# Searching among crystals that contain cadmium for a wanted maximum zone-centre phonon frequency without LO shift

Which of 15 crystals that contain cadmium has a maximum zone-centre phonon frequency without LO shift of 126.1 cm⁻¹, within 20.0 cm⁻¹? We calculate the maximum zone-centre phonon frequency without LO shift with MACE-MPA-0 in MACE, one candidate at a time. The table below lists the volume per atom of each candidate, taken from earlier calculations.

<table>
<tr><th>candidate</th><th>volume per atom (Å³)</th></tr>
<tr><td>Zn3CdSiSnO8 (R3m)</td><td>11.70</td></tr>
<tr><td>LiCdSn (P6_3/mmc)</td><td>22.76</td></tr>
<tr><td>MgCdSn2O4 (Imm2)</td><td>17.78</td></tr>
<tr><td>Cd2Ag3BiO6 (C2/m)</td><td>16.65</td></tr>
<tr><td>CdCu2Sn (P-6m2)</td><td>19.23</td></tr>
<tr><td>CdSnO3 (R32)</td><td>13.37</td></tr>
<tr><td>InCd2O (Cmcm)</td><td>20.01</td></tr>
<tr><td>CdPbTe2 (P3m1)</td><td>42.49</td></tr>
<tr><td>Be3CdTe2S2 (R3m)</td><td>21.71</td></tr>
<tr><td>Mg2Zn2CdTe5 (Imm2)</td><td>33.01</td></tr>
<tr><td>Mg3CdO4 (Pm)</td><td>13.25</td></tr>
<tr><td>MnCdTe2 (P-3m1)</td><td>27.12</td></tr>
<tr><td>Mg2Zn2CdS5 (Imm2)</td><td>22.53</td></tr>
<tr><td>Cd2Hg2SeS3 (R3m)</td><td>27.67</td></tr>
<tr><td>ZnCdGe4O10 (Amm2)</td><td>11.81</td></tr>
</table>

A useful pattern from earlier results: among crystals that contain cadmium, a larger volume per atom mostly comes with a lower maximum zone-centre phonon frequency without LO shift. We will use this as a guide.

Starting with Mg2Zn2CdS5, we get a maximum zone-centre phonon frequency without LO shift of 370.3 cm⁻¹.

Too high. The next candidate should have a larger volume per atom, so we take Mg2Zn2CdTe5, at 33.01 Å³, and get 261.1 cm⁻¹.

To bring the value down toward the target, we try CdPbTe2, with a larger volume per atom of 42.49 Å³. The result is 121.8 cm⁻¹.

This crystal matches the target closely enough, and the search is complete.